A screen of crystals of space group P-1 for a chosen band gap

The task is to find, among 11 crystals of space group P-1, a crystal with a band gap of 2.08 eV within 0.20 eV. We calculate one candidate after another with PBE+D3(BJ), using VASP 6.6.1. For every candidate, the mean atomic mass is already known. The table shows these values.

| candidate | mean atomic mass (u) |
|---|---|
| H2C2O | 8.4 |
| Al | 27.0 |
| Zr12C | 85.1 |
| F | 19.0 |
| CdH4C4N2Cl2 | 20.3 |
| AsPH8C4S2O | 14.2 |
| H5C3 | 5.1 |
| BH12C4N | 4.7 |
| ZrS2 | 51.8 |
| BH8C2N | 4.7 |
| HgH4C4N2Cl2 | 27.0 |

To choose the next candidate, I rely on earlier results for crystals of space group P-1: those with a higher mean atomic mass mostly have a smaller band gap.

We start with Al, whose band gap comes out at 0.00 eV. With the result below the target, we turn to a lower mean atomic mass. The candidate BH8C2N has a mean atomic mass of 4.7 u and gives 5.39 eV. We fit a straight line to the last two results and obtain a mean atomic mass of about 18.4 u for the target. The closest remaining candidate, F with 19.0 u, gives 3.09 eV. With the result above the target, we turn to a higher mean atomic mass. The candidate CdH4C4N2Cl2 has a mean atomic mass of 20.3 u and gives 2.05 eV. The search stops here, after four runs, because this crystal meets the target closely enough.